The aim was an electron affinity of 4.33 eV for GaAlP2 (P-4m2), to within 0.04 eV, by adjusting the thickness of a film with (100) faces. The calculations used PBE in VASP. No settings other than 5.8, 9.7, 13.6 and 17.5 Å can be used for the runs.

At 9.7 Å, the calculation gives 4.48 eV. Because the result is too high and the trend is not yet known, I ran a second calculation at 13.6 Å. The result was 4.45 eV. The direction was correct but the step too short, so I went on to 17.5 Å, which gave 4.34 eV. That is close enough to the target of 4.33 eV, and the search concludes after three runs.